Screening crystals that contain oxygen for Debye temperature

Problem: find one of 12 crystals that contain oxygen with a Debye temperature of 908.17 K, allowing 30.00 K. Calculations use revPBE in SIESTA, one candidate at a time.

Each candidate's mean atomic mass, known in advance, is given below.

```
candidate,structure,mean atomic mass (u)
CaPbO2,Pmma,70
HgO,wurtzite,108
LiBiO3,R-3,53
CrWO6,P4/mmm,41
SiPbO3,cubic perovskite,57
HgO,zinc blende,108
LaScO3,cubic perovskite,46
HfGeO4,Cmmm,53
SnSiO4,F-43m,35
GeSiO3,cubic perovskite,30
CaSiO3,cubic perovskite,23
BaTaO3,cubic perovskite,73
```

Among crystals that contain oxygen, a higher mean atomic mass mostly goes with a lower Debye temperature, according to earlier results. The search uses this rule.

1. A first calculation, for LiBiO3, yields a Debye temperature of 248.52 K.
2. The result falls short of the target. We therefore choose CaSiO3, whose mean atomic mass is lower (23 u), and obtain 923.79 K.

Since this agrees with the target 908.17 K, the crystal sought has been found.